# Screening cerium-doped crystals by gap between filled and empty levels

Target: a gap between filled and empty levels of 1.47 eV, tolerance 0.07 eV, among 12 cerium-doped crystals. The calculations use PBEsol in VASP and treat one candidate at a time. The table lists the distance to the site's neighbours of every candidate, taken from earlier calculations.

```
candidate  crystal structure                      defect  mean distance to neighbours (Å)
BaTiO3                  Amm2  Ce-doped, cell of 30 atoms                           2.7204
HfO2                P4_2/nmc  Ce-doped, cell of 24 atoms                           2.2579
Sc2AlInO6                 R3  Ce-doped, cell of 40 atoms                           2.3036
Al2O3                   R-3c  Ce-doped, cell of 40 atoms                           2.3053
Al3InO6                   R3  Ce-doped, cell of 40 atoms                           2.2487
La2Zr2O7               Fd-3m  Ce-doped, cell of 44 atoms                           2.5174
In2O3                   R-3c  Ce-doped, cell of 30 atoms                           2.3043
Si7Ge5N16                 P1  Ce-doped, cell of 28 atoms                           2.1697
Si3N4                   P31c  Ce-doped, cell of 28 atoms                           2.1617
SrTiO3      cubic perovskite  Ce-doped, cell of 40 atoms                           2.1163
Sc2AlGaO6                 R3  Ce-doped, cell of 40 atoms                           2.3380
SiGeSnN4          I2_12_12_1  Ce-doped, cell of 28 atoms                           2.2104
```

Earlier results on cerium-doped crystals guide the selection. Where the distance to the site's neighbours is larger, the gap between filled and empty levels is mostly smaller. We start with Ce-doped SrTiO3. Its gap between filled and empty levels comes out as 1.80 eV. That is too high, so the next candidate has a larger distance to the site's neighbours: Ce-doped Si7Ge5N16, at 2.1697 Å. It gives 1.50 eV. This crystal meets the target of 1.47 eV. The search ends after two runs.